We want to know at what biaxial strain in the (001) plane the density of Ni3PtGe4 (Pm) comes to 8.998 g/cm³, give or take 0.020 g/cm³. To find out, we run PBE in SIESTA. Calculations are limited to this set: 0, +1.5, +3 and +4.5 %.

Our starting point is +1.5 %, with a result of 9.211 g/cm³. The result so far is too high. Since stretching a crystal usually lowers its density, the next run uses +3 %, which gives 9.112 g/cm³. A straight line through the last two runs reaches the target at about +4.7 %. The nearest setting available is +4.5 %, which gives 9.010 g/cm³. At +4.5 % the value is 9.010 g/cm³, which is close enough to 8.998 g/cm³. This took three runs.

Below is the full list of runs, kept in the order in which they were made.

```
strain (%)  density (g/cm³)
1.5                   9.211
3                     9.112
4.5                   9.010
```